From a pool of 10 crystals of three elements, one candidate at a time is calculated with MACE-MPA-0 in MACE, with the goal of finding a Young's modulus of 479.36 GPa to within 10.00 GPa.

For each candidate, the volume per atom is already available from earlier calculations and is reported below.

| candidate | structure | volume per atom (Å³) |
|---|---|---|
| AlCoCu | P3m1 | 12.18 |
| Hf5GeN8 | Pm | 15.28 |
| ScGa5N6 | Cm | 12.07 |
| ZrGeN2 | P4/mmm | 12.26 |
| Pd3Pt3Sb2 | I-4m2 | 17.03 |
| ScTaO4 | C2/m | 14.04 |
| ScHf4N5 | I4/m | 11.57 |
| Ti5C2N3 | Immm | 9.79 |
| Ti2Sn3O10 | Cmmm | 11.79 |
| FeCo2Pt | Pmm2 | 12.65 |

Among crystals of three elements, previous calculations show that a larger volume per atom generally accompanies a lower Young's modulus. The selection is informed by this correlation.

AlCoCu is calculated first and gives 147.69 GPa. Since the result lies below the target, the next candidate should have a smaller volume per atom. The choice is Ti5C2N3 (9.79 Å³), giving 486.30 GPa. The result agrees with 479.36 GPa within the tolerance, so this crystal is the one sought.